Crystals that contain gallium: selection by density

Objective: a density of 8.7 g/cm³ ± 0.2 g/cm³ among 10 crystals that contain gallium. Method: r2SCAN in VASP, one candidate per run. The table below gives the mean atomic mass of every candidate, known in advance.

```
candidate	mean atomic mass (u)
Sc3Al3Ga2N8 (Pm)	29.2
Al6GaBP8 (P1)	30.6
Ga2InP3 (P3m1)	57.9
GaInBi2 (R-3m)	150.6
Li2AlGaTe4 (Pc)	77.6
Ga2NiPt (P4/mmm)	98.3
Al2GaB3P6 (P3m1)	28.5
SrGaSiH (P3m1)	46.6
GaCd2AgO4 (I-4)	58.3
GaInSbAs (Ima2)	95.3
```

For crystals that contain gallium, earlier results link a higher mean atomic mass to a mostly higher density. The next candidate is chosen on that basis.

First candidate: GaInSbAs. Calculated density: 5.5 g/cm³.

This is too low, so a crystal with a higher mean atomic mass is next: GaInBi2, with 150.6 u. It gives 8.8 g/cm³.

This is the crystal that was looked for, and the search ends.